The aim was to find the biaxial strain in the (111) plane at which the static permittivity of K2NaAlF6 (Fm-3m) reached 5.7, within 0.1. This was determined by calculations with r2SCAN in the unnamed code. Only the settings -2, -1, 0, +1 and +2 % were open to calculation.

The first run, at 0 %, gave 6.1. The result was too high, and by itself it could not show the direction to take. A run at +2 % followed and gave 6.7. A linear estimate from the last two runs gave about -1.3 %, and the calculation was therefore made at -1 %, the nearest setting, yielding 5.9. The straight line through the two most recent results crossed the target near -1.8 %. At -2 %, the nearest available setting, the result was 5.7. This was within the tolerance, and the search ended.